Goal: find the strain along [010] under uniaxial stress at which the volume per atom of MgZn3O4 (Amm2) equals 11.759 Å³ to within 0.007 Å³. Method: PBEsol calculations in VASP. For this question, the set of allowed settings is fixed: -3.6, -2.4, -1.2 and 0 %.

Run 1 is at 0 % and gives 11.844 Å³.

The next run uses -1.2 % and gives 11.803 Å³. This choice follows from two facts: the value so far is too high, and stretching a crystal usually gives it more volume.

A straight line through the last two runs reaches the target at about -2.5 %. The nearest available setting is -2.4 %, and it gives 11.757 Å³.

No further runs are needed, because this value is within the tolerance. In total, the search took three runs.